Crystals of space group Pm-3m: screening by density

Which of these 11 crystals of space group Pm-3m reaches a density of 4.226 g/cm³ within 0.200 g/cm³? Running them in turn with WC in Quantum ESPRESSO.

Each candidate's mean atomic mass is already available. Here it is.

\begin{tabular}{lr}
\hline
candidate & mean atomic mass (u) \\
\hline
Ba3AsN & 100.18 \\
ScSn3As4 & 87.60 \\
Zr3TaC4 & 62.83 \\
Sc3TlC & 70.25 \\
Y3TlC & 96.62 \\
LaRh3B & 91.69 \\
PdCu3N & 62.21 \\
Ti3AlC & 36.52 \\
Sc3AlO & 35.57 \\
Ti3AlGe & 48.64 \\
Ca3CdF8 & 32.05 \\
\hline
\end{tabular}

Among crystals of space group Pm-3m, earlier results link a higher mean atomic mass to a higher density in most cases. The choice follows this.

Run 1 is ScSn3As4. Its density comes out at 6.388 g/cm³. Too high. Next comes Zr3TaC4, whose mean atomic mass is lower at 62.83 u. Its result is 8.489 g/cm³. Result for Zr3TaC4 went the wrong way. Mean atomic mass alone does not decide it. Continuing. Over target, so lower mean atomic mass next. Candidate Ca3CdF8, mean atomic mass 32.05 u. Result: 4.015 g/cm³. From the last two results, a straight line points to a mean atomic mass of about 33.50 u. Ran Sc3AlO (35.57 u): 3.614 g/cm³. Wrong direction with Sc3AlO, despite its mean atomic mass. Keep searching. Under target, so higher mean atomic mass next. Candidate Ti3AlC, mean atomic mass 36.52 u. Result: 4.258 g/cm³. This is the crystal we were looking for. The search ends.